Which of 12 crystals of space group Pmm2 has a formation energy of −2.84 eV/atom, within 0.06 eV/atom? The formation energy is calculated with PBEsol in VASP 6.6.1, one candidate at a time.

The table gives the mean atomic mass of every candidate, already known before the search.

```
candidate	mean atomic mass (u)
Ti2TaVSi4	55.0
Fe2CoPt	91.4
HfTi2WO8	48.8
In2CoAu4Sn	149.4
Co5CuSn2	74.5
MgCdTeSe	85.8
Mg3CdTe3Se	80.9
TaNbCo5Ru	83.7
Zr3Zn	84.8
Al2In2As3P	67.4
ZrHfMo2Si4	71.7
RbTiSeO	57.1
```

In earlier results for crystals of space group Pmm2, a higher formation energy was mostly found together with a higher mean atomic mass. This steers the choice. The first crystal calculated is Mg3CdTe3Se, giving −0.77 eV/atom. Too high, so next a crystal with a lower mean atomic mass: HfTi2WO8 (mean atomic mass 48.8 u), which gives −2.81 eV/atom. This is the crystal sought (target −2.84 eV/atom). Search stopped after two runs.